This page tracks a search: what biaxial strain in the (001) plane brings the volume per atom of AlAs (zinc blende) to 22.316 Å³, to within 0.030 Å³? The calculations use PBEsol in Quantum ESPRESSO. Only -2.25, -1.5, -0.75 and 0 % are available as settings for the runs.

Our first run uses 0 % and returns 22.832 Å³. The current value is too high. Physics tells us that stretching a crystal usually gives it more volume. On that basis we pick -0.75 % next and get 22.659 Å³. A straight line through the last two runs reaches the target at about -2.24 %. The nearest available setting is -2.25 %, which gives 22.296 Å³. This lies within the tolerance, so the search stops here after three runs.